Calculations with MACE-MPA-0 in MACE 0.3.16 serve to determine the biaxial strain in the (010) plane at which LaNbO4 (C2/c) reaches a mean nearest-neighbour distance of 1.989 Å, within 0.001 Å. Calculations can be carried out only at the following settings: -1, -0.5, 0, +0.5 and +1 %.

The search starts at 0 %, which gives 1.996 Å.

Because stretching a crystal usually moves its atoms apart, a value that is too high indicates which side to search next. The choice is -1 %, giving 1.989 Å. Here the result falls within the tolerance, which concludes the search.